# Finding a wanted minimum direct gap among crystals of three elements

Among 11 crystals of three elements, we look for a minimum direct gap of 1.63 eV, with a tolerance of 0.20 eV. The minimum direct gap is calculated with PBE0@PBE in GPAW 26.7.0, one crystal after another. The structures used here come from an earlier relaxation with PBE. Below, each candidate is shown with its mean atomic mass, which is known beforehand.

```
candidate  structure  mean atomic mass (u)
HfSn3F10        Pmmm                    52
Si6GeSn           Cm                    45
KLuS2           R-3m                    70
CaMg2Bi2       P-3m1                   101
Cs3Sb2Cl9       P321                    69
CdSnO3          C2/m                    56
MgZnO2          R-3m                    30
Ga2PbO4           Cc                    59
Si3CO8          Fmm2                    19
Li2CN2        I4/mmm                    11
ZnGeO3          Ibam                    37
```

The choice is guided by a trend seen in earlier results for crystals of three elements: a higher mean atomic mass mostly means a smaller minimum direct gap. The first candidate is Ga2PbO4, and its minimum direct gap comes out as 5.64 eV. Too high, so we pick a higher mean atomic mass. For CaMg2Bi2, with 101 u, we get 1.57 eV. So this is the crystal that matches the target of 1.63 eV, and the search ends.